## Search among crystals that contain aluminium for a crystal with a specified bulk modulus

We searched 17 crystals that contain aluminium for a crystal whose bulk modulus equals 125 GPa to within 5 GPa, calculating one candidate at a time with PET-OMAD-S in UPET.

Values of the volume per atom from earlier calculations are given for all candidates in the table that follows.

```
candidate            volume per atom (Å³)
CsYAl8 (C2/m)                       21.84
Al2AsP (Cc)                         21.62
Al4SbAs3 (I-42m)                    24.34
CaAl2GaAs (P3m1)                    21.31
AlGaIn4Sb6 (P3m1)                   32.62
Li2AlAg (F-43m)                     15.13
AlIn3Sb4 (P-43m)                    33.08
AlB3P4 (P3m1)                       13.39
AlIn2Sb2P (Imm2)                    29.28
Al2CuAgS4 (I-4)                     19.32
Al2Ga4SbAs5 (Cm)                    23.72
AlCuO2 (P6_3/mmc)                    9.92
Ti3Al3C5 (P6_3/mmc)                 10.54
Al3InP4 (P-4m2)                     21.59
TiTaAl5W (P4/mmm)                   15.68
AlGaO3 (C2/m)                       10.09
Al2In2Sb3As (R3m)                   30.15
```

Among crystals that contain aluminium, earlier results showed that the bulk modulus was mostly lower where the volume per atom was larger, and candidates were chosen accordingly.

A first calculation for Al2Ga4SbAs5 yielded a bulk modulus of 61 GPa.

The value was below the target. A crystal with a smaller volume per atom, Li2AlAg at 15.13 Å³, was calculated next and yielded 53 GPa.

The result for Li2AlAg moved away from the target, against the rule of thumb, so the volume per atom did not determine the outcome by itself. The search continued. Since the value fell short of the target, the next candidate had a smaller volume per atom. This was AlCuO2 (9.92 Å³), which gave 180 GPa.

From the last two results, a straight line indicated a volume per atom of about 12.18 Å³. Of the crystals not yet calculated, AlB3P4 (13.39 Å³) was closest and gave 128 GPa.

This value agreed with the target of 125 GPa within the tolerance, and the crystal was taken as the one sought.